**Matching a prescribed minimum direct gap within a set of crystals of space group R3m that contain phosphorus**

Among 14 crystals of space group R3m that contain phosphorus, we search for one with a minimum direct gap of 1.58 eV within 0.07 eV. Candidates are computed one by one using PBE+D3 in CP2K 2026.2.

Previously calculated values of the mean nearest-neighbour distance for all candidates are collected in the table that follows.

| candidate | mean nearest-neighbour distance (Å) |
|---|---|
| Ga2AsP | 2.403 |
| Al5Ga2As5P2 | 2.431 |
| Al2AsP | 2.399 |
| AlBP2 | 2.080 |
| GaAlP2 | 2.372 |
| AlGa6As4P3 | 2.415 |
| Al3GaAs2P2 | 2.401 |
| Al5Sb4P | 2.583 |
| Al4Sb3P | 2.564 |
| Al2In3As4P | 2.512 |
| AlInP2 | 2.416 |
| Al2SbP | 2.454 |
| AlIn3SbP3 | 2.507 |
| Al4As3P | 2.431 |

Earlier results for crystals of space group R3m that contain phosphorus indicate that those with a larger mean nearest-neighbour distance mostly have a smaller minimum direct gap, which is used to guide the search.

First in line is AlGa6As4P3, with a minimum direct gap of 0.80 eV.

Since the value is too low, GaAlP2 is tried next, having a smaller mean nearest-neighbour distance of 2.372 Å. It yields 1.81 eV.

From a straight line through the two latest points, the target lies near a mean nearest-neighbour distance of 2.382 Å. We calculate Al2AsP, at 2.399 Å, and obtain 2.16 eV.

With Al2AsP, the rule of thumb based on mean nearest-neighbour distance fails, and the result moves away from the target. The search continues. A larger mean nearest-neighbour distance is needed, and Ga2AsP (2.403 Å) is calculated next, returning 0.77 eV.

A smaller mean nearest-neighbour distance is needed, and Al3GaAs2P2 (2.401 Å) is calculated next, returning 1.58 eV.

Matching the target of 1.58 eV, this crystal is the one sought, found after five runs.